Using PBEsol in ABINIT 10.8.3, I calculate the density of one candidate at a time until one of 12 crystals that contain ruthenium reaches 7.8 g/cm³, within 0.4 g/cm³.

The table below gives the mean atomic mass of each candidate, which is known in advance.

```
candidate              mean atomic mass (u)
RhRu3 (P-6m2)                        101.53
HfRu (CsCl type)                     139.78
NbRuSb (half-Heusler)                105.25
NbNiRuSi2 (I-4m2)                     61.77
RuP2 (Pnnm)                           54.34
ScRu (CsCl type)                      73.01
AlRu2Mo (Heusler)                     81.27
Zr3Ru2WSi3 (Amm2)                     82.66
HfTiRuN3 (P3m1)                       61.57
TaRuW2 (F-43m)                       162.43
IrRu (WC type)                       146.64
TaNbRu2Sb2 (P-4m2)                   119.92
```

Earlier results for crystals that contain ruthenium show that those with a higher mean atomic mass mostly have a higher density. I use this to guide my choice.

1. The first candidate is HfRu. Its density comes out as 14.1 g/cm³.
2. Since the value is too high, I choose a crystal with a lower mean atomic mass, namely AlRu2Mo at 81.27 u. Its result is 9.7 g/cm³.
3. The linear estimate from the last two results is a mean atomic mass of about 56.00 u. Among the remaining crystals, RuP2 with 54.34 u is nearest, and its result is 6.3 g/cm³.
4. A linear estimate based on the last two results points to a mean atomic mass of about 66.22 u. With 61.77 u, NbNiRuSi2 is the closest candidate left. It gives 7.5 g/cm³.

This candidate is the one I wanted, found after four runs.